For MoSe2 (single layer), we look for the biaxial strain in its plane that gives an electron affinity of 4.190 eV (within 0.020 eV). Calculations with r2SCAN in GPAW will tell us. We can only run the calculation at a fixed set of settings. These are 0, +0.75, +1.5 and +2.25 %.

First try: 0 %. This gives 4.065 eV. The first run sat at the edge of the available settings. Its result was too low, so every remaining candidate lies on one side. We try +0.75 % and get 4.179 eV. This is close enough to the target of 4.190 eV. We stop here.